For TaB2 (P6/mmm), the question is which pressure brings the density to 12.26 g/cm³, within 0.01 g/cm³. Runs with PBE in Quantum ESPRESSO settle it. Only a discrete set of settings can be examined here, namely 0, 2, 4 and 6 GPa.

The search starts at 0 GPa, where the calculation gives 12.18 g/cm³.

The value so far is too low. Since pressure raises the density, the next setting lies on the side that corrects this, and it is 2 GPa. It gives 12.26 g/cm³. That is within the tolerance, and the search stops here.